At which share of Pb replaced by Sn does the mean nearest-neighbour distance of SrPb3 (Cu3Au type) reach 3.4807 Å, within 0.0050 Å? Calculations with WC in SIESTA 5.4.2 answer this. Calculations can be run at 0, 33.3, 66.7 and 100 % only.

Starting at 100 % gives 3.4149 Å.

Because the first run, at the end of the range, already came out too low, the search moves to the remaining side and continues with 33.3 %: 3.4815 Å.

That is close enough to the target, so the search stops here.